**ZnTe (zinc blende): adjusting the share of Zn replaced by Cd to reach a set volume per atom**

Using the unnamed code and PBE, we search for the share of Zn replaced by Cd at which ZnTe (zinc blende) reaches a volume per atom of 34.270 Å³ within 0.300 Å³. Calculations are available only at the following settings: 0, 25, 50, 75 and 100 %.

A first calculation at 50 % returns 32.735 Å³. The value is too low, but one result does not show the direction. A second run at 100 % gives 36.230 Å³. Drawing a straight line through the last two points gives an estimate of about 72 %. We run the nearest setting, 75 %, and get 34.442 Å³. Since this result is within the tolerance of the target, no further run is needed.